This section describes a search for the pressure that brings the density of AuSn8Sb (C222) to 7.47 g/cm³, with a tolerance of 0.05 g/cm³. All runs use PBE in VASP 6.6.1. Runs are restricted to the settings 0, 2, 4 and 8 GPa.

A first calculation at 4 GPa yields 8.00 g/cm³.

The value obtained so far is too high. Since pressure raises the density, the next run is made with 0 GPa, which gives 7.44 g/cm³. The search is complete after two runs: the setting 0 GPa gives 7.44 g/cm³, which meets the target of 7.47 g/cm³.